This search concerned the biaxial strain in the (0001) plane needed for Ca2BrN (R-3m) to reach a mean nearest-neighbour distance of 2.6319 Å, within 0.0010 Å. The mean nearest-neighbour distance was calculated with rev-vdW-DF2, using VASP. Runs were possible at 0, +0.75, +1.5 and +2.25 % and at no intermediate or further settings.

The first run, at 0 %, gave 2.6023 Å. At this stage the result was too low. It is known that stretching a crystal usually moves its atoms apart, so the search moved to +1.5 %. There the value was 2.6219 Å. A linear estimate from the last two runs put the target at about +2.27 %, so the next run was made at the nearest available setting, +2.25 %. It gave 2.6319 Å. Since this fell within the tolerance, the search stopped after three runs.